The question is which of 11 crystals of three elements has a density of 12.638 g/cm³, within 0.300 g/cm³. It is answered by calculating the density of the candidates one by one, with PET-OMat-S in UPET. Each candidate has a known mean atomic mass, and these values are listed in the following table.

| candidate | structure | mean atomic mass (u) |
|---|---|---|
| Ni3Ag4Rh | R3m | 88.81 |
| Fe3Pd3Pt2 | P-4m2 | 109.62 |
| Cr2MoSn6 | C222 | 101.36 |
| CaSnO3 | cubic perovskite | 41.36 |
| Ge2SiN4 | Imma | 32.77 |
| Nb2RuC | P6_3/mmc | 74.72 |
| SrAuAs | P6_3/mmc | 119.84 |
| CuAu2Sn | P3m1 | 144.05 |
| KSnF3 | cubic perovskite | 42.96 |
| NaBiS2 | R-3m | 74.02 |
| CoCuS2 | R-3m | 46.65 |

Earlier results for crystals of three elements show that those with a higher mean atomic mass mostly have a higher density. This is used to guide the choice of the next candidate.

The calculation is first made for SrAuAs, giving 7.802 g/cm³. A higher mean atomic mass should bring the value up, so CuAu2Sn is chosen, with 144.05 u. Its result is 12.540 g/cm³. The crystal that was sought has thus been found.